The question is which of 15 crystals that contain calcium has a formation energy of −0.7760 eV/atom, within 0.0800 eV/atom. I calculated candidates one at a time using PBEsol in VASP. The volume per atom of each candidate is already known from earlier calculations, and I list it in the table below.

\begin{tabular}{lr}
\hline
candidate & volume per atom (Å³) \\
\hline
Ca3In2Sb4 (Pnnm) & 29.927 \\
BaCaMg4As4 (P2/m) & 24.791 \\
CaCO3 (P321) & 12.265 \\
CaZn5O6 (R3) & 12.532 \\
Ba2Ca2Cu3HgO8 (P4/mmm) & 14.717 \\
CaZnS2 (Pmmn) & 19.126 \\
CaHfS3 (P3m1) & 21.270 \\
CaHfAu2Sn4 (P4/mmm) & 21.785 \\
Ca2GaAgTe4 (I-42m) & 36.058 \\
CaLa (P4/mmm) & 37.000 \\
CaZnSO (Pmm2) & 16.889 \\
Ca4Zr3HfTe12 (P-1) & 29.758 \\
Ca3HfGeO7 (I4mm) & 12.578 \\
CaMnBi2 (I4/mmm) & 26.073 \\
CaAlInTe2S2 (C2) & 29.991 \\
\hline
\end{tabular}

I chose the next candidate using a trend from earlier results for crystals that contain calcium: where the volume per atom is larger, the formation energy is mostly higher as well.

First candidate: CaHfS3, with −1.6210 eV/atom. Below the target, so I went to a larger volume per atom. CaAlInTe2S2 (29.991 Å³) gives −0.9089 eV/atom. To bring the value up I chose Ca2GaAgTe4, with a larger volume per atom (36.058 Å³). It gives −0.7219 eV/atom. This crystal is the match, and the search is finished after three runs.